Target: a Debye temperature of 270 K, within 10 K, for one of 8 crystals that contain titanium. Calculations are done one at a time with PET-MAD-S 1.6 in UPET. Listed here: mean nearest-neighbour distance for every candidate, taken from earlier calculations.

| candidate | structure | mean nearest-neighbour distance (Å) |
|---|---|---|
| TiNb3WC5 | R3m | 2.20 |
| TiW2Si5Ge | I4mm | 2.61 |
| TiWO5 | Cc | 1.80 |
| Ti3TaSi4 | Pm | 2.47 |
| HfTiNbN3 | P3m1 | 2.17 |
| HfTiGe2 | Amm2 | 2.64 |
| TiCu2HgTe4 | I-42m | 2.62 |
| Ti2VC3 | Immm | 2.13 |

Among crystals that contain titanium, a larger mean nearest-neighbour distance mostly goes with a lower Debye temperature, according to earlier results. The choice follows this.

The first calculation, for TiW2Si5Ge, gives 560 K.

Since the value is too high, a crystal with a larger mean nearest-neighbour distance is chosen next. This is HfTiGe2, with 2.64 Å, and it gives 268 K.

That matches. Search done after two runs.